We searched for the biaxial strain in the (0001) plane at which the volume per atom of CdGeN2 (P3m1) equals 14.179 Å³ to within 0.030 Å³. All runs used PBE as implemented in GPAW. Calculations are available only at 0, +1, +2 and +3 %.

The starting point was 0 %, which gave 13.959 Å³. So far the result is too low. It is known that stretching a crystal usually gives it more volume. The search therefore moves to +1 %. There the value is 14.164 Å³. This lies within the tolerance of the target value. No further runs are needed.